Take Zn2CdTe3 (I-4m2). Which shear strain between [001] and [110] gives it a mean nearest-neighbour distance of 2.701 Å, to within 0.001 Å? We'll find out by running PBE in the unnamed plane-wave code. Runs are possible at 0, +1.5, +3 and +4.5 %. That's the full list.

First run: 0 %. Result: 2.715 Å. Too high at the extreme setting. So we can drop that end and look only the other way. +1.5 % is next. The result is 2.710 Å. Draw a straight line through the last two runs. It hits the target at about +4.2 %. The nearest setting we can use is +4.5 %. There we get 2.701 Å. That is within the tolerance. We stop here.